### Crystals that contain selenium screened by effective hole mass

Out of 12 crystals that contain selenium, one with an effective hole mass of 0.92 mₑ is sought, within 0.02 mₑ. Each candidate is calculated in turn with SCAN in GPAW.

The table below gives the band gap of every candidate, taken from earlier calculations.

```
candidate     structure  band gap (eV)
Zn2TeSe            P3m1            0.9
AlCuSe2           I-42d            1.5
Zn4Te2SeS         P-42m            1.4
K3SeF             Pm-3m            3.0
CdSe        zinc blende            0.9
Mg3TeSe2          I-4m2            2.6
Al2CuAuSe4          I-4            1.0
PbSe          rock salt            0.5
Zn4SeS3           P-43m            2.4
Cd4SeS3           P-43m            1.3
MgSn2SeS2        I4/mmm            0.7
Zn3TeSe2          I-4m2            1.5
```

In crystals that contain selenium, as earlier results show, the effective hole mass mostly rises with the band gap: a larger band gap goes with a larger effective hole mass. This guides the search. For a start, Mg3TeSe2 is taken. Its effective hole mass is 0.77 mₑ. The value lies below the target, so the next candidate needs a larger band gap. K3SeF, with 3.0 eV, gives 0.92 mₑ. The result meets the target value 0.92 mₑ. This crystal is the one sought, found after two runs.